Setting the mean nearest-neighbour distance of WMo (Cmme) by biaxial strain in the (100) plane

Target: a mean nearest-neighbour distance of 2.7714 Å for WMo (Cmme), to within 0.0020 Å, by varying the biaxial strain in the (100) plane. Calculations were done with EAM in LAMMPS. We can carry out calculations at 0, +1, +2 and +3 %, and at no other settings.

At 0 % the result is 2.7365 Å.

The current value is too low. As stretching a crystal usually moves its atoms apart, +1 % is the sensible next step, and it gives 2.7474 Å.

From the last two runs, a linear estimate gives roughly +3.2 %. The run at +3 %, the closest available, yields 2.7702 Å.

That meets the tolerance, and the search finishes after three runs.